This entry determines, by r2SCAN+rVV10 calculations in VASP, the pressure at which PbS (Cmcm) attains a median optical transition energy of 3.532 eV within 0.006 eV. Calculations can be done at 0, 2, 4, 6 and 8 GPa and at no other settings.

I start at 0 GPa and obtain 3.553 eV. The first run used a setting at one end of the available range, and its result was too high. Only the settings on one side of it are left, so I run 4 GPa next. It gives 3.496 eV.

On a straight line through the last two runs the target lies at about 1.5 GPa, so I go to 2 GPa, the nearest setting on offer. It gives 3.521 eV. Since the settings 0 GPa and 2 GPa are adjacent and bracket 3.532 eV without either coming within the tolerance, no setting satisfies the target. I take 2 GPa, with 3.521 eV, as the closest result. Linear interpolation between the two suggests about 1.3 GPa.